## Finding the biaxial strain in the (0001) plane at which RhRu9 (P-6m2) reaches a target volume per atom

To find the biaxial strain in the (0001) plane that brings the volume per atom of RhRu9 (P-6m2) to 13.204 Å³ (tolerance 0.030 Å³), we ran a series of PBEsol calculations in CP2K. Within this study, runs can be made at -3, -2, -1 and 0 % and at no other setting.

The first run, at 0 %, gives 13.405 Å³. At this stage the result was too high. It is known that stretching a crystal usually gives it more volume, so −1 % was chosen next, giving 13.210 Å³. No further settings were tried, as this value falls within the tolerance. The search thus required two runs.